Which pressure gives BAs (zinc blende) a change in volume per atom of -1.8 %, within 0.2 %? Runs with PBE in ABINIT settle this. Calculations can only be run at the following settings: 2.5, 5, 7.5 and 10 GPa.

At 7.5 GPa the result is -5.0 %. The result is too low. To find the direction a second run is needed: at 5 GPa it gives -3.5 %. Linearly, the target would lie at about 2.2 GPa. The closest setting available is 2.5 GPa. It gives -1.8 %. That is close enough to the target, so we stop here.